We want the strain along [010] under uniaxial stress at which MgZn7O8 (Pm) has a uniaxial stress of −1.4 GPa, within 0.2 GPa. The calculations for this are done with PET-OMat-S in UPET 0.3.1. One practical point before we go on: calculations can be done only at -1.6, -0.8, +0.8 and +1.6 %.

We start at +0.8 % and get 1.0 GPa. Our result is too high, so we need to move the setting. We know that more stretching needs more tensile stress. That points us to −0.8 %, which gives −0.9 GPa. Since the last step helped but fell short, the next run goes further, to −1.6 %. It gives −2.0 GPa. So the search ends without a match. The target, −1.4 GPa, lies between the results of the neighbouring settings −1.6 % and −0.8 %, and neither is close enough. Of the two, −0.8 % comes closest with −0.9 GPa. If we join the two results with a straight line, it crosses the target at about −1.16 %.